Dependence of the minimum direct gap of SnSeS (P3m1) on biaxial strain in the (0001) plane

At which biaxial strain in the (0001) plane does the minimum direct gap of SnSeS (P3m1) come to 1.95 eV, within 0.02 eV? We answer this with G0W0@PBE calculations in VASP. The crystal structures had been relaxed with PBE+D3(BJ) before these calculations. Calculations are available only at -0.5, 0, +0.5 and +1 %.

A first run at 0 % returns 1.81 eV. Since the result falls short of the target and the direction of change is not yet known, a second run follows at +1 %, yielding 1.52 eV. From the last two runs, a linear estimate puts the target at about -0.48 %. The closest available setting is -0.5 %, which gives 1.95 eV. With this, the search for 1.95 eV is complete after three runs.